# Screening crystals that contain palladium for a target Young's modulus

Among 11 crystals that contain palladium, we seek one with a Young's modulus of 50 GPa (within 4 GPa). Candidates are calculated singly, with SevenNet-0 in SevenNet, until one meets this. For each candidate, the formation energy is already known from previous calculations. These values are collected below.

```
candidate           formation energy (eV/atom)
Fe3Co4Pd4Pt (Pmm2)                        0.00
Sr3CaIn2Pd4 (P1)                         -0.68
SrCaPd8Sn4 (I422)                        -0.69
CoNi2PdSi2Ge2 (Pm)                       -0.41
YbPd5 (P6/mmm)                           -0.44
CsRbPdIBr5 (Imm2)                        -1.09
Co2CuPd (P4mm)                            0.04
Pd2SiGe (P2_1/m)                         -0.51
NiCuPdSb (Pmmm)                          -0.19
FeCoAuPd (Pmmm)                           0.08
NiAg4PdSn2 (Pm)                          -0.08
```

For crystals that contain palladium, previous results indicate that the Young's modulus is mostly higher where the formation energy is higher. The search makes use of this when choosing the next crystal.

Starting with Co2CuPd, we obtain a Young's modulus of 140 GPa.

As the result lies above the target, the next choice is SrCaPd8Sn4, with a lower formation energy of -0.69 eV/atom. It gives 49 GPa.

Since this agrees with 50 GPa, the crystal sought has been found, after two runs.